The aim was to find the pressure at which the lattice parameter a of V2ZnO6 (C2/m) reached 9.084 Å, within 0.009 Å. Each run was an r2SCAN calculation in VASP. Only 0, 2, 4, 6 and 8 GPa were available as settings for the runs.

At 2 GPa, the first result was 9.209 Å. The last value was too high. The next setting, 4 GPa, was taken from the side indicated by the fact that pressure usually shortens the lattice parameters, and the run gave 9.167 Å. A linear estimate from the last two runs put the target at about 8.0 GPa, so the next run was at 8 GPa, the closest setting available. It gave 9.086 Å. That value was close enough to 9.084 Å, and the search stopped there, having taken three runs.